Effect of biaxial strain in the (110) plane on the volume per atom of Ba2TiSnO6 (P4/mmm)

At which biaxial strain in the (110) plane does the volume per atom of Ba2TiSnO6 (P4/mmm) equal 13.27 Å³, within 0.03 Å³? The question is answered by rigid-ion Morse calculations in LAMMPS 22 Jul 2025. The setting can take only the values -3, -2, -1 and 0 %, and no others are available for calculation.

The first run, at 0 %, gives 13.44 Å³.

At this stage the result was too high. It is known that stretching a crystal usually gives it more volume. Accordingly, the search moved to -1 %, where the calculated value was 13.26 Å³.

With 13.26 Å³ at -1 %, the target is met after two runs.

An interpolation between the runs gives about -0.94 % for exactly 13.27 Å³.